For W3MoS8 (Imm2), the biaxial strain in the (001) plane is varied until the minimum direct gap reaches 1.702 eV within 0.010 eV. All runs use GFN1-xTB in tblite. Runs are available only at the following settings: -1.6, -0.8, 0, +0.8 and +1.6 %.

Starting at 0 %, the run returns 1.602 eV. Too low, but a single run cannot show which way to move. The second run, at -1.6 %, yields 1.700 eV. With this result inside the tolerance, the workflow finishes after two runs.